Among 9 crystals that contain tungsten, the aim was a maximum zone-centre phonon frequency without LO shift of 282 cm⁻¹ to within 10 cm⁻¹. Each candidate was calculated in turn with PBEsol in the unnamed plane-wave code.

For guidance, the mean atomic mass was already available for every candidate, as listed.

| candidate | mean atomic mass (u) |
|---|---|
| W6Mo (C2/m) | 171.3 |
| Co2WMo (Cmmm) | 99.4 |
| NbW (CsCl type) | 138.4 |
| TiWGe (R3m) | 101.4 |
| AlWC2 (P-6m2) | 58.7 |
| TiW (Cmmm) | 115.9 |
| AlCuW (Imma) | 91.5 |
| TaRhWMo (F-43m) | 140.9 |
| Nb2W3 (R-3m) | 147.5 |

Earlier results for crystals that contain tungsten showed that those with a higher mean atomic mass mostly had a lower maximum zone-centre phonon frequency without LO shift, and this guided the choice.

We started with NbW, which gave 235 cm⁻¹.

To bring the value up, we picked TiW, with a lower mean atomic mass of 115.9 u, and obtained 240 cm⁻¹.

This was too low, so the next candidate had a lower mean atomic mass: TiWGe, at 101.4 u. It gave 283 cm⁻¹.

That matched the target of 282 cm⁻¹, so the search stopped after three runs.